**Finding the pressure that gives Ti (bcc) a chosen Fermi velocity**

The goal here is to find the pressure at which Ti (bcc) has a Fermi velocity of 3.02 ×10⁵ m/s, within 0.01 ×10⁵ m/s. We answer this with PBE, using VASP. Keep in mind that the settings are fixed in advance. Only 0, 1.5, 3 and 6 GPa can be used.

At 0 GPa, the first run gives a value of 2.97 ×10⁵ m/s.
The first run was made at an extreme setting, and the result was below the target. This leaves settings on one side only. We therefore try 1.5 GPa next and obtain 3.01 ×10⁵ m/s.
That is close enough to 3.02 ×10⁵ m/s, and no further runs are needed.